The goal is the pressure at which TaCo3 (R-3m) has a mean nearest-neighbour distance of 2.421 Å, to within 0.002 Å. Runs use PBEsol in VASP. The calculations can be run at 0, 5, 10 and 15 GPa and at no other settings.

The first run, at 0 GPa, gives 2.457 Å. So far the result is too high. It is known that pressure usually brings the atoms closer together, so 5 GPa is the next setting to try. It gives 2.444 Å. A straight line through the two latest runs hits the target near 13.8 GPa, so the next run is at 15 GPa. It gives 2.420 Å. This meets the target of 2.421 Å within tolerance, and the search ends after three runs in total.